Problem: which of the 15 crystals with the rock-salt structure has a lattice parameter a of 6.3302 Å, to within 0.1000 Å? The lattice parameter a is calculated with PW91 in Quantum ESPRESSO, one candidate at a time. The table gives the known mean atomic mass of each candidate.

```json
[
  {"candidate": "YSe", "mean atomic mass (u)": 83.94},
  {"candidate": "NbN", "mean atomic mass (u)": 53.46},
  {"candidate": "SnTe", "mean atomic mass (u)": 123.16},
  {"candidate": "AgCl", "mean atomic mass (u)": 71.66},
  {"candidate": "LiBr", "mean atomic mass (u)": 43.42},
  {"candidate": "KI", "mean atomic mass (u)": 83.00},
  {"candidate": "AgBr", "mean atomic mass (u)": 93.89},
  {"candidate": "ZnO", "mean atomic mass (u)": 40.69},
  {"candidate": "AgF", "mean atomic mass (u)": 63.43},
  {"candidate": "PbTe", "mean atomic mass (u)": 167.40},
  {"candidate": "LiI", "mean atomic mass (u)": 66.92},
  {"candidate": "AgI", "mean atomic mass (u)": 117.39},
  {"candidate": "GeTe", "mean atomic mass (u)": 100.11},
  {"candidate": "RbI", "mean atomic mass (u)": 106.18},
  {"candidate": "YN", "mean atomic mass (u)": 51.46}
]
```

In earlier results for crystals with the rock-salt structure, the mean atomic mass and lattice parameter a mostly rise together, a higher mean atomic mass going with a larger lattice parameter a. This shapes the choice.

The calculation for AgCl, taken first, gives 5.5951 Å.

The value is too low. Moving to a higher mean atomic mass, GeTe (100.11 u) gives 6.0141 Å.

A straight line through the last two results puts the target at a mean atomic mass of about 121.57 u. Of those left, SnTe is nearest (123.16 u) and gives 6.3942 Å.

This is the crystal we were looking for, so the search ends here.